Goal of this search: a volume per atom of 25.5 Å³ for WS2 (R3m), with a tolerance of 0.2 Å³. The setting varied is share of S replaced by Te. Calculations use r2SCAN+rVV10 in the unnamed plane-wave code. Each run must use one of the listed settings. These are 0, 33.3, 66.7, 83.3 and 100 %.

The first run, at 100 %, gives 25.9 Å³. Because the first run sat at the end of the range and came out too high, only one side can be searched. 66.7 % is tried next. It yields 23.7 Å³.

Results at 66.7 % and 100 % bracket the target. We try 83.3 %, which lies between them, and get 24.8 Å³. The search ends without a match. Settings 83.3 % and 100 % are neighbours, and 25.5 Å³ falls between their results. Both miss the tolerance. Of the two, 100 % comes closest at 25.9 Å³. Linear interpolation puts the target near 94 %.